Data for crystals of space group R3m: locating a given minimum direct gap

Which of 10 crystals of space group R3m has a minimum direct gap of 0.93 eV, within 0.08 eV? To answer this, the minimum direct gap is calculated for one candidate at a time with r2SCAN in VASP. Earlier calculations provide the formation energy of every candidate, as listed in the following table.

```
candidate        formation energy (eV/atom)
Ga4As3P                               −0.47
CuSiAsS                               −0.37
Cs3RbLi2In2Br12                       −1.73
CuSiBiS                               −0.09
Al2Ga5As4P3                           −0.53
LiAlTe2                               −0.75
Al7As3P4                              −0.69
Al4Sb3P                               −0.31
Al3In2N5                              −0.92
CuSiSbS                               −0.21
```

Previous work on crystals of space group R3m shows that a higher formation energy usually goes with a smaller minimum direct gap. Within crystals of space group R3m, this serves as a guide when choosing which candidate to calculate.

The search starts with LiAlTe2, which gives 0.76 eV. The value is too low. A crystal with a lower formation energy is taken next, Al3In2N5 (−0.92 eV/atom), and gives 0.96 eV. This crystal matches the target within the tolerance and is the one sought.